We want the lattice parameter a of Mg2Sn (antifluorite) to be 6.498 Å, give or take 0.020 Å. The setting we change is the pressure. Each run is a SevenNet-l3i5 calculation in SevenNet 0.13.0. The calculations can be done at 0, 2, 4, 6 and 8 GPa. No other settings are available.

Our first setting is 0 GPa. It gives 6.813 Å. The last value was too high. Since pressure usually shortens the lattice parameters, the right move is toward 4 GPa. The result there is 6.630 Å.

The linear estimate from the last two runs is about 6.9 GPa. The nearest setting is 6 GPa. There we get 6.563 Å. Using a straight line through the last two runs, we expect the target near 7.9 GPa. The closest setting is 8 GPa, and it gives 6.503 Å. The search ends here, after four runs, since this result meets the target within the tolerance.

Below is a list of every run just described, kept in the order they were carried out.

```
pressure (GPa)  a (Å)
0               6.813
4               6.630
6               6.563
8               6.503
```